The question here concerns Al3GaSb4 (P-43m): what share of Sb replaced by As brings its mean nearest-neighbour distance to 2.503 Å, give or take 0.010 Å? Calculations with revPBE, carried out in GPAW, provide the answer. Runs can be made at 0, 25, 50, 75 and 100 %, but not at values in between or beyond these.

Starting at 75 %, we obtain 2.538 Å. So far the value is above the target. To learn which way to go, we make a second run at 25 %, and it returns 2.610 Å. A straight line through the last two runs reaches the target at about 99 %. The nearest available setting is 100 %, and there the result is 2.499 Å. The result is close enough to the target value of 2.503 Å to fall within the tolerance, and the search is complete after three runs.